**Biaxial strain in the (111) plane needed to reach a target density in SiC (zinc blende)**

At which biaxial strain in the (111) plane does the density of SiC (zinc blende) reach 3.07 g/cm³, within 0.01 g/cm³? This is answered here by calculations with PBEsol in VASP. For this question, results exist at 0, +1, +2 and +3 % only.

At +1 %, the starting point, the result is 3.16 g/cm³. Because stretching a crystal usually lowers its density, a result that is too high tells us which side to search on. The next run uses +2 % and gives 3.10 g/cm³. Going on in the same direction, the next calculation is at +3 %. It gives 3.05 g/cm³. The search ends without a match. Settings +2 % and +3 % sit next to each other and their results enclose 3.07 g/cm³, yet both fall outside the tolerance. The best available choice is +3 %, giving 3.05 g/cm³, and a straight line between the two results would reach the target near +2.6 %.